Using PBE in VASP 6.6.1, the band gap of Si2Ge (C2/c) is calculated at several values of the biaxial strain in the (001) plane until it comes to 0.352 eV, within 0.020 eV. The available settings are -3.6, -2.4, -1.2 and 0 %. Runs at other values are not possible.

The first run, at 0 %, gives 0.410 eV. First run: extreme setting, value too high. Only the settings on one side remain, so -2.4 % comes next. Result: 0.315 eV.

A linear estimate through the two latest runs points to about -1.5 %. Taking the nearest setting, -1.2 %, we obtain 0.391 eV. No available setting meets the tolerance. The target 0.352 eV falls between the results of the neighbouring settings -2.4 % and -1.2 %. Of these, -2.4 % comes closest, at 0.315 eV. Drawing a straight line between the two results, the target would be reached at about -1.8 %.

The following table sets out each of these runs in the order in which it was made.

\begin{tabular}{lr}
\hline
strain (\%) & band gap (eV) \\
\hline
0 & 0.410 \\
-2.4 & 0.315 \\
-1.2 & 0.391 \\
\hline
\end{tabular}